This search finds the pressure for which the mean nearest-neighbour distance of Ba2FePbO6 (Fm-3m) equals 2.128 Å within 0.002 Å. Calculations: TM, VASP 6.6.1. We can only run the calculations at 0, 3, 6, 9 and 12 GPa.

We start at 9 GPa. The result is 2.104 Å.

Because pressure usually brings the atoms closer together, a result that is too low calls for a move toward 6 GPa. That run gives 2.115 Å.

A straight line through the last two runs reaches the target near 2.5 GPa. The closest available setting is 3 GPa, which gives 2.127 Å.

The result meets the tolerance. We stop here.

All runs described above are listed here in order.

```
pressure (GPa)	mean nearest-neighbour distance (Å)
9	2.104
6	2.115
3	2.127
```